Using PBE in VASP 6.6.1, we calculate the minimum direct gap of 12 crystals of four elements one at a time until one reaches 2.27 eV, within 0.10 eV.

We already know the formation energy of each candidate from previous calculations. The values are as follows.

| candidate | structure | formation energy (eV/atom) |
|---|---|---|
| GaInTl2Se4 | I-42m | −0.5448 |
| TiZnCu2S4 | I-4 | −0.7477 |
| Li2MgSb2O7 | I4/mmm | −1.6640 |
| MgZnAl4O8 | Cm | −2.6606 |
| LaNbPb2O6 | Pmm2 | −2.2354 |
| Mg3Zn2Be3S8 | C2/m | −0.8394 |
| BaAl2SnO6 | R3 | −2.3923 |
| LaYSc2O6 | P3m1 | −3.3943 |
| Sr2YInTe5 | Cmc2_1 | −1.2446 |
| LuGa2InO6 | Cm | −2.1488 |
| Mg3Cd4Te6Se | R3m | −0.6528 |
| Sr2NbBiO6 | I4/m | −2.4723 |

The choice follows a trend seen in earlier results for crystals of four elements. Those with a higher formation energy mostly have a smaller minimum direct gap.

First we calculate LuGa2InO6, which gives a minimum direct gap of 1.93 eV.

We need a higher value, so we choose Sr2NbBiO6, with a lower formation energy of −2.4723 eV/atom. Its result is 2.23 eV.

The result lies within the tolerance of the target, which makes this the crystal we seek.